**Protocol: setting the Drude plasma energy of Ga (Cmce) through the strain along [100] under uniaxial stress**

For Ga (Cmce), the strain along [100] under uniaxial stress is to be found at which the Drude plasma energy comes to 5.8 eV ± 0.1 eV. Each setting is calculated with r2SCAN in the unnamed code. Within this protocol, a run can be made at each of -1, -0.5, 0, +0.5 and +1 %, and at no setting outside this list.

Starting at 0 %, the result is 5.5 eV.

The result falls short of the target. With only one run the direction is unclear, so -0.5 % is tried as a second point and gives 5.4 eV.

The last two runs, joined by a straight line, point to roughly +1.50 %. The closest setting that can be used is +1 %, and it yields 5.8 eV.

The deviation from the target is now within the tolerance. The search therefore ends after three runs.